We seek the strain along [0001] under uniaxial stress at which MgBe2N2 (P-3m1) has a lattice thermal conductivity at 300 K of 38.34 W/(m K), within 0.30 W/(m K). The calculations use PBEsol in GPAW. We can run the calculation at -1, -0.5, 0, +0.5 and +1 %, and at no other setting.

At 0 %, the first run yields 41.18 W/(m K). This is too high. One run does not show which way to go. A second run at -1 % gives 44.14 W/(m K).

From the last two runs, a straight line gives about +0.96 %. We take +1 %, the nearest setting. It returns 38.41 W/(m K). This is within the tolerance. The search ends.

The runs are summarized in the following table. They appear in the order in which they were carried out.

| strain (%) | lattice thermal conductivity at 300 K (W/(m K)) |
|---|---|
| 0 | 41.18 |
| -1 | 44.14 |
| 1 | 38.41 |